The task is to find the share of Mo replaced by Ta that gives MoS2 (single layer) a mean nearest-neighbour distance of 2.4398 Å, to within 0.0030 Å. The runs use MACE-MPA-0 in MACE 0.3.16. Calculations are available only at the following settings: 0, 25, 50, 75 and 100 %.

A first calculation at 100 % yields 2.4863 Å.
Starting at an extreme setting gave a value above the target. The remaining candidates therefore all lie on one side, and 50 % is tried next. The result is 2.4407 Å.
This lies within the tolerance of the target, so the search ends after two runs.